Target band gap for Ga2O3 (R-3c): search over strain along [1-100] under uniaxial stress

For Ga2O3 (R-3c), the strain along [1-100] under uniaxial stress giving a band gap of 4.55 eV within 0.02 eV is located by calculations with HSE06 in the unnamed code. The calculations used structures previously relaxed with r2SCAN. Calculations are available only at the following settings: 0, +1.5, +3 and +4.5 %.

A first calculation at 0 % gives 4.63 eV.

The first run used the extreme setting at one end of the available range, and its value was already too high. Only settings on one side of it could therefore bring the value down, and the next run used +1.5 %, which gave 4.54 eV.

This lies within the tolerance of the target value, and the search ends here.

An interpolation between runs places exactly 4.55 eV at about +1.33 %.